Among 13 sheets that contain arsenic, the aim is to find one with an ionisation energy of 8.639 eV, within 0.060 eV. The ionisation energy is calculated with PBE+D3(BJ) in GPAW 26.7.0, one candidate at a time. Previous calculations have determined the band gap of all candidates. The table gives these results.

```json
[
  {"candidate": "Bi2SbAsTe5Se", "form": "single layer", "band gap (eV)": 0.537},
  {"candidate": "GePbAs2", "form": "2 layers", "band gap (eV)": 0.172},
  {"candidate": "AsP", "form": "single layer", "band gap (eV)": 0.623},
  {"candidate": "Cd2AsI", "form": "single layer", "band gap (eV)": 0.293},
  {"candidate": "Bi4AsTe4Cl", "form": "single layer", "band gap (eV)": 0.279},
  {"candidate": "AsPO4", "form": "3 layers", "band gap (eV)": 4.084},
  {"candidate": "GeAsSe", "form": "3 layers", "band gap (eV)": 1.564},
  {"candidate": "SbAsTe2S", "form": "single layer", "band gap (eV)": 0.839},
  {"candidate": "BiAsTe2Se", "form": "single layer", "band gap (eV)": 0.755},
  {"candidate": "As2Se3", "form": "4 layers", "band gap (eV)": 0.629},
  {"candidate": "CaAsTe3", "form": "single layer", "band gap (eV)": 0.815},
  {"candidate": "SbAsTe2Se", "form": "2 layers", "band gap (eV)": 0.537},
  {"candidate": "BiAsN2F2", "form": "single layer", "band gap (eV)": 2.336}
]
```

Earlier work on sheets that contain arsenic links the band gap to the ionisation energy. Where the band gap is larger, the ionisation energy is mostly higher as well. This guides the selection. The first candidate is SbAsTe2S. Its ionisation energy comes out as 4.827 eV. The target lies above this value. The next crystal should have a larger band gap, and AsPO4, at 4.084 eV, is chosen. Its result is 8.672 eV. This is the crystal that was looked for. No further candidate needs to be examined.